Here we search for one setting. What biaxial strain in the (0001) plane brings the minimum direct gap of AlGaB2N4 (P3m1) to 2.702 eV? We accept any result within 0.030 eV. The runs use Quantum ESPRESSO with PBEsol. Runs are possible at -1.5, -0.75, 0, +0.75 and +1.5 %, and at no other setting.

Run one, at 0 %, gives 2.868 eV. The value is above the target. With a single point we cannot yet see the direction. We try -1.5 %. The result is 2.493 eV. A linear estimate from the last two runs puts the target near -0.66 %. We take the closest setting we have, -0.75 %. The result is 2.692 eV. This is close enough to the target of 2.702 eV. We stop here.